This entry seeks, among 8 crystals of space group C222, one with a Young's modulus of 87.30 GPa, within 9.00 GPa. The Young's modulus is calculated for one candidate at a time with PBEsol in GPAW. From earlier calculations, the volume per atom of every candidate is already known:

```
candidate	volume per atom (Å³)
ZrGe2SnO8	12.30
Al4GaInAs6	23.74
HfTa2Si4Ge2	15.29
Cr2WSi6	12.31
Ta3Si2Ge4	15.35
Ti2WGe6	15.22
Ta2NbGe6	15.84
AlGa3In2As6	24.59
```

For crystals of space group C222, earlier results show that the Young's modulus is mostly lower where the volume per atom is larger. This rule guides which candidate comes next. Starting with Ta2NbGe6 gives 287.12 GPa. Since the result exceeds the target, AlGa3In2As6 follows, its volume per atom being larger at 24.59 Å³. The result is 89.75 GPa. That value meets the target of 87.30 GPa, so this crystal is the one looked for.